I search 9 crystals that contain silicon for an effective electron mass of 0.303 mₑ, allowing 0.020 mₑ. One candidate at a time, I compute the effective electron mass with r2SCAN+D3(BJ) in the unnamed plane-wave code. All structures were first relaxed with r2SCAN, and I used them as they were. I start from the band gaps found in earlier calculations, listed here for each candidate.

| candidate | structure | band gap (eV) |
|---|---|---|
| GaAgSiSe4 | I-4 | 2.13 |
| GaAuSiSe4 | I-4 | 1.50 |
| Si3SnO8 | C2 | 4.27 |
| Si2GeSnO8 | P1 | 3.92 |
| SiGe3N4O2 | P1 | 3.91 |
| SiGeSnN4 | P2_1/m | 2.25 |
| SiGe2SnO8 | C2 | 3.66 |
| La3Si2N3O4 | I-4m2 | 1.44 |
| GaCuSiSe4 | I-4 | 1.88 |

I choose using a trend from earlier results for crystals that contain silicon: where the band gap is larger, the effective electron mass is mostly larger as well. For GaAgSiSe4, my first candidate, I obtain 0.218 mₑ. The value is too low, so the next candidate is SiGeSnN4, with a larger band gap of 2.25 eV. It yields 0.291 mₑ. This crystal meets the requirement, and the search ends.